Among 12 crystals that contain sulfur, we seek a crystal whose density equals 5.395 g/cm³ to within 0.100 g/cm³. Candidates are calculated one after the other with PBEsol, using CP2K. The candidates are listed below with their mean atomic mass, which is known beforehand.

<table>
<tr><th>candidate</th><th>structure</th><th>mean atomic mass (u)</th></tr>
<tr><td>LaTiSO2</td><td>P4/mmm</td><td>50</td></tr>
<tr><td>Sc3SN2</td><td>Immm</td><td>32</td></tr>
<tr><td>Y4P3S</td><td>Pm-3m</td><td>60</td></tr>
<tr><td>Hg2SeS</td><td>Pmc2_1</td><td>128</td></tr>
<tr><td>SnPb2S3</td><td>P-3m1</td><td>105</td></tr>
<tr><td>LiBiS2</td><td>P4/mmm</td><td>70</td></tr>
<tr><td>CdPbSeS</td><td>I-4m2</td><td>108</td></tr>
<tr><td>HfSO</td><td>P2_13</td><td>76</td></tr>
<tr><td>Cd2HgSeS2</td><td>Imm2</td><td>95</td></tr>
<tr><td>Sn5PbS6</td><td>C2/m</td><td>83</td></tr>
<tr><td>CdHg2S3</td><td>I-4m2</td><td>102</td></tr>
<tr><td>ZnCdHg2S4</td><td>Cm</td><td>88</td></tr>
</table>

The selection relies on a trend found earlier for crystals that contain sulfur: a higher mean atomic mass mostly accompanies a higher density.

1. Starting with CdPbSeS, one obtains 7.174 g/cm³.
2. Too high a result calls for a lower mean atomic mass. The candidate LiBiS2, at 70 u, gives 5.367 g/cm³.

The target is met by LiBiS2, whose result is 5.367 g/cm³. In all, two runs were required.